We look for the biaxial strain in the (10-10) plane that gives InGaZnO4 (R3m) a volume per atom of 11.54 Å³, to within 0.01 Å³, using PET-OMAD-S+D3(BJ) in UPET. The only settings we can calculate are -1, -0.5, 0, +0.5 and +1 %.

The run at 0 % gives 11.52 Å³.

The value so far is too low. Since stretching a crystal usually gives it more volume, the next run moves to +0.5 %, which gives 11.57 Å³.

The target of 11.54 Å³ lies between the results for 0 % and +0.5 %, which are neighbouring settings, but neither result falls within the tolerance. The closest is 0 %, with 11.52 Å³. A straight line between the two results reaches the target at about +0.20 %. The search ends without a match.